At which strain along [001] under uniaxial stress does the minimum direct gap of Nb2O5 (C2/m) reach 2.918 eV? We allow a tolerance of 0.010 eV and find the answer with PBEsol calculations in VASP 6.6.1. Before we look for an answer, keep in mind that calculations can only be run at a fixed set of settings, namely -1.2, 0, +1.2 and +2.4 %.

Our first calculation is at 0 %, and the result is 2.862 eV. The value is below the target. With only one result, we do not yet know which direction raises it, so we try +2.4 % next and get 2.967 eV. If we draw a straight line through the last two results, it meets the target at roughly +1.3 %. We take the closest available setting, +1.2 %, and get 2.914 eV. That result lies within the tolerance, and we can stop here. The search took three runs.